How to set the biaxial strain in the (0001) plane so that MoS2 (P6_3/mmc) reaches a chosen electronic permittivity

The question is at which biaxial strain in the (0001) plane the electronic permittivity of MoS2 (P6_3/mmc) reaches 13.149, within 0.020. I answered it with PBE+D3(BJ) calculations in the unnamed code. For this one, runs can be done at 0, +0.75, +1.5 and +2.25 % and nowhere in between.

I started at +1.5 %, which gives 12.994. This falls short of the target. To find out which way to move, the next run is at 0 %, and it comes out at 12.751. A linear estimate from the last two runs says about +2.46 %. So the next run is at +2.25 %, the nearest available, giving 13.152. That is within the tolerance, so the search stops here.